The biaxial strain in the (001) plane is sought at which the strain normal to the plane of AlGaN2O8 (C2) reaches 0.53 %, within 0.10 %. This is answered by calculations with SevenNet-0 in SevenNet. No settings other than -1.6, -0.8, +0.8 and +1.6 % can be used for the runs.

At +1.6 %, a first value of -1.05 % is obtained. The present value is too low. The side to search is set by a known relation: a crystal that is stretched in a plane usually gets thinner across it. Accordingly -0.8 % is used. It yields 0.56 %. The result is close enough to 0.53 %, and the search is complete. For exactly 0.53 %, about -0.755 % would be needed. This is found by interpolation between the runs.